Goal: find which of 16 crystals of space group I4/mmm that contain palladium has a bulk modulus of 166.1 GPa, within 4.0 GPa. We calculate the bulk modulus one candidate at a time with PET-OMat-S in UPET.

The formation energies of the candidates come from earlier calculations and are listed below.

```
candidate   formation energy (eV/atom)
Mn2NiPd                         -0.089
Co5Pd3N2                         0.047
Co4Pd                            0.044
Ni3Pd                            0.027
AlCuPd2                         -0.636
Fe2NiPd5                        -0.081
Fe2PdPt5                        -0.204
Hf2Pd                           -0.526
Fe6Co4NiPd                      -0.010
CoPd2Si6                        -0.300
Fe4Pd                            0.019
Ni2Pd                            0.026
AgPdSn                          -0.266
CuPdSn                          -0.269
Ni2PdPt                         -0.044
Fe2Ni5Pd                        -0.055
```

The choice follows a trend from earlier results: in crystals of space group I4/mmm that contain palladium, the formation energy and bulk modulus mostly rise together, so a higher formation energy points to a higher bulk modulus.

1. Starting candidate AlCuPd2. Result: 157.6 GPa.
2. Too low. We pick Hf2Pd with a higher formation energy of -0.526 eV/atom and obtain 130.4 GPa.
3. Hf2Pd goes the wrong way despite its formation energy. The formation energy alone does not decide the outcome, and the search goes on. We need a higher value and turn to CoPd2Si6, with a higher formation energy of -0.300 eV/atom. It returns 128.7 GPa.
4. The value for CoPd2Si6 drifts away from the target. The formation energy guides the search only in part, and we proceed. We need a higher value and turn to Fe2Ni5Pd, with a higher formation energy of -0.055 eV/atom. It returns 164.1 GPa.

That matches 166.1 GPa, and the search ends with this crystal after four runs.